The task is to find the biaxial strain in the (0001) plane at which the minimum direct gap of GeC (wurtzite) reaches 4.2 eV, within 0.1 eV. We answer it with G0W0@PBE calculations in VASP. Before these calculations, the structures were relaxed with PBEsol, which is not the method used for the values themselves. Calculations are available only at -1, 0, +1 and +2 %, so the answer has to be chosen from among these settings.

We begin at 0 % and obtain 3.8 eV. The value is below the target, but one run alone does not show the direction, so we try +1 % next and obtain 3.5 eV. Drawing a straight line through the last two results, we expect the target near −1.3 %. We therefore run at −1 %, the closest available setting, and obtain 4.2 eV. This is within the tolerance, so the search ends here after three runs.